This entry records a search among 8 crystals that contain selenium for one with a minimum direct gap of 1.3 eV, to within 0.1 eV. Candidates are calculated one after another using GLLB-SC in GPAW. All calculations start from geometries relaxed with PBE.

The mean atomic mass is already known for every candidate and is listed below.

| candidate | structure | mean atomic mass (u) |
|---|---|---|
| Zn2Hg2SeS3 | P3m1 | 88.39 |
| CaSeO4 | I4_1/a | 30.51 |
| GaIn2BiSe6 | R3 | 98.22 |
| Y2Se2S | P-6m2 | 73.56 |
| Sr3SiSe | P3m1 | 73.98 |
| In2SeS | Pmn2_1 | 85.17 |
| CaPbSe2 | P4/mmm | 101.31 |
| MgCd2HgSe4 | Pmm2 | 95.70 |

For crystals that contain selenium, previous results indicate that the minimum direct gap is mostly smaller when the mean atomic mass is higher. This is used to order the candidates.

1. First, GaIn2BiSe6 was calculated, giving 1.6 eV.
2. As the value is too high, the search moved to a higher mean atomic mass, choosing CaPbSe2 (101.31 u). The calculation gave 1.4 eV.

The result matches the target of 1.3 eV, so this is the crystal that was looked for. The search took two runs.